Calculations with PBEsol, performed in VASP, are used to locate the biaxial strain in the (0001) plane at which VMoN2 (P-6m2) has a volume per atom of 9.07 Å³, within 0.01 Å³. Calculations are available only at the following settings: -1.5, -1, -0.5 and 0 %.

Starting at 0 % gives a value of 9.13 Å³.
It is well established that stretching a crystal usually gives it more volume. As the current result was too high, the setting −0.5 % was the sensible next choice, and it returned 9.06 Å³.
The result falls within the tolerance, which concludes the search.
For exactly 9.07 Å³, interpolation between the runs gives a setting of about −0.429 %.